### Share of Te replaced by S as a route to a target mean nearest-neighbour distance in CdHgTeSe (Pmm2)

The question is at which share of Te replaced by S the mean nearest-neighbour distance of CdHgTeSe (Pmm2) reaches 2.6792 Å, within 0.0080 Å. Calculations with PBE in VASP 6.6.1 answer it. Calculations are available only at 0, 25, 50, 75 and 100 %, so the answer must be chosen from these settings.

The search begins at 100 % with a value of 2.6154 Å. The opening run, at the outermost setting, returned a value that is too low. The remaining candidates all lie on one side of it, so 50 % follows, with a result of 2.6616 Å.

A straight line through the two latest results gives about 31 % for the target. The nearest available setting, 25 %, yields 2.6997 Å. The target of 2.6792 Å falls between the results for the neighbouring settings 25 % and 50 %, yet both miss it by more than the tolerance. The nearest result is 2.6616 Å for 50 %. Linear interpolation places the target at about 38 %.